Calculations with PBEsol in VASP are used to find the biaxial strain in the (001) plane at which HfTi5Sn4 (P4/m) has a volume per atom of 19.58 Å³, within 0.02 Å³. The set of permitted settings is limited to -0.75, 0, +0.75 and +1.5 %.

The first run, at 0 %, gives 19.25 Å³.
+1.5 % is chosen next because the value is too low and stretching a crystal usually gives it more volume. The calculation returns 19.57 Å³.
The target of 19.58 Å³ is met within the tolerance after two runs.